Screening of crystals of space group I4/m for a specified elastic constant C44

Using MACE-MPA-0 in MACE, we calculated the elastic constant C44 for one candidate at a time in order to find which of 9 crystals of space group I4/m reaches 22 GPa within 4 GPa. Values of volume per atom for each candidate, taken from earlier calculations, are listed below.

```json
[
  {"candidate": "Sr2TiRuS6", "volume per atom (Å³)": 20.8},
  {"candidate": "Fe4Ni", "volume per atom (Å³)": 11.8},
  {"candidate": "Hf4CrN5", "volume per atom (Å³)": 11.2},
  {"candidate": "Ba4CaO5", "volume per atom (Å³)": 20.3},
  {"candidate": "NbNi4", "volume per atom (Å³)": 12.2},
  {"candidate": "Cu4TeSe5", "volume per atom (Å³)": 19.0},
  {"candidate": "Ag4TeSe5", "volume per atom (Å³)": 22.5},
  {"candidate": "Hf5CN4", "volume per atom (Å³)": 11.8},
  {"candidate": "Au4TeSe5", "volume per atom (Å³)": 22.1}
]
```

Earlier data for crystals of space group I4/m suggest that the volume per atom and the elastic constant C44 vary in opposite directions: where the volume per atom is larger, the elastic constant C44 is mostly lower. The choice of candidates followed this pattern. NbNi4 was calculated first, with an elastic constant C44 of 118 GPa. To lower the value, a candidate with a larger volume per atom was selected. Sr2TiRuS6, with 20.8 Å³, gave 25 GPa. This crystal thus satisfies the target of 22 GPa and concludes the search.